Locating a prescribed change in volume per atom within arsenic-doped crystals that contain phosphorus

This search runs through 11 arsenic-doped crystals that contain phosphorus one at a time, calculating the change in volume per atom with PBEsol in GPAW, until one gives 1.006 % within 0.040 %.

Earlier calculations give the distance to the site's neighbours of each candidate:

| candidate | crystal structure | defect | mean distance to neighbours (Å) |
|---|---|---|---|
| Cs2TiPCl | P-6m2 | As-doped, cell of 35 atoms | 2.56 |
| BP | zinc blende | As-doped, cell of 32 atoms | 2.04 |
| HfRuP | P-62m | As-doped, cell of 27 atoms | 2.66 |
| YPO4 | I4_1/amd | As-doped, cell of 36 atoms | 1.70 |
| SrCuP | P6_3/mmc | As-doped, cell of 24 atoms | 2.44 |
| BPO4 | I-4 | As-doped, cell of 30 atoms | 1.71 |
| AlGa4P5 | R3m | As-doped, cell of 30 atoms | 2.44 |
| AlP | zinc blende | As-doped, cell of 32 atoms | 2.44 |
| CaCd2P2 | P-3m1 | As-doped, cell of 30 atoms | 2.82 |
| CdGeP2 | I-42d | As-doped, cell of 32 atoms | 2.51 |
| NbP | I4_1md | As-doped, cell of 36 atoms | 2.57 |

The choice of the next candidate follows a trend from earlier results for arsenic-doped crystals that contain phosphorus: where the distance to the site's neighbours is larger, the change in volume per atom is mostly smaller.

The search starts with As-doped AlP, which gives 0.687 %. Since the value is below the target, the search moves to a smaller distance to the site's neighbours. As-doped BPO4, at 1.71 Å, yields 1.702 %. Too high. A crystal with a larger distance to the site's neighbours is chosen, As-doped BP (2.04 Å), and gives 1.030 %. This matches 1.006 % within the tolerance. The search ends here.